At what biaxial strain in the (001) plane does the mean nearest-neighbour distance of ZrPtSi (half-Heusler) reach 2.655 Å, to within 0.001 Å? We answer this with calculations using PBE in VASP 6.6.1. The runs are restricted to -1.5, -1, -0.5 and 0 %, and no other settings can be used.

The first calculation is made at −0.5 % and gives 2.651 Å. The value so far is too low. Since stretching a crystal usually moves its atoms apart, the next setting should be 0 %, which gives 2.655 Å. That is within the tolerance, so the search finishes after two runs.